### Which of the crystals that contain nitrogen has the wanted Debye temperature

A Debye temperature of 765.89 K, to within 20.00 K, is wanted from among 12 crystals that contain nitrogen. The Debye temperature is worked out in UPET with PET-OMAD-S+D3(BJ), one crystal at a time. The volume per atom of every candidate is already known from earlier calculations. The values are these.

\begin{tabular}{lr}
\hline
candidate & volume per atom (Å³) \\
\hline
AlGa5N6 (Cm) & 11.036 \\
Al2Ga4P5N (C2) & 17.810 \\
YSc2GaN4 (Cmmm) & 11.243 \\
Hf3Ge3N8 (P-6) & 14.279 \\
YSc5GaN7 (Cm) & 11.118 \\
Ge3Sn3N8 (P-6) & 13.686 \\
Sc5AlN6 (C2/m) & 10.430 \\
Sc3Ga2N5 (C2/m) & 10.265 \\
YSc2InN4 (Cmmm) & 12.028 \\
Ga4InN5 (I-4m2) & 11.924 \\
TiSiGeN4 (Pm) & 11.827 \\
InN (zinc blende) & 15.240 \\
\hline
\end{tabular}

In earlier results for crystals that contain nitrogen, the Debye temperature was mostly lower where the volume per atom was larger. This rule, limited to crystals that contain nitrogen, informs the selection.

First candidate: Hf3Ge3N8. It gives 303.66 K.

Since the value is too low, Sc3Ga2N5 is chosen for its smaller volume per atom of 10.265 Å³. Its result is 760.25 K.

This crystal is the one sought. The search is complete after two runs.